Which of the 13 crystals of space group Pmmm has a density of states near the Fermi level of 0.574 states/eV per atom, to within 0.020 states/eV per atom? Calculations with PBEsol in FLEUR MaX-R8.1 answer this, taking one candidate at a time. Before the calculations reported here, each structure was relaxed using PBE.

The mean atomic mass of each candidate, known beforehand, is given in the table.

| candidate | mean atomic mass (u) |
|---|---|
| MnCoPd2 | 81.7 |
| Ta2Ni3Ru3 | 105.1 |
| Fe3CoNi2 | 57.3 |
| KLaSi4 | 48.4 |
| Cu3GeTe | 78.2 |
| ZrVSi2 | 49.6 |
| TiVSi2 | 38.7 |
| HfVSi2 | 71.4 |
| CoAgRu2 | 92.2 |
| HfTiSiGe | 81.8 |
| ZrTiSiGe | 60.0 |
| MnNiPdPt | 103.8 |
| HfAlB4 | 41.5 |

Rule from earlier results, limited to crystals of space group Pmmm: a higher mean atomic mass mostly goes with a higher density of states near the Fermi level. This rule guides the choice. The first run, on MnNiPdPt, yields 0.943 states/eV per atom. Since the value lies above the target, Cu3GeTe is chosen for its lower mean atomic mass of 78.2 u. It yields 0.568 states/eV per atom. With this result the crystal matches the target of 0.574 states/eV per atom within the tolerance, and the search stops.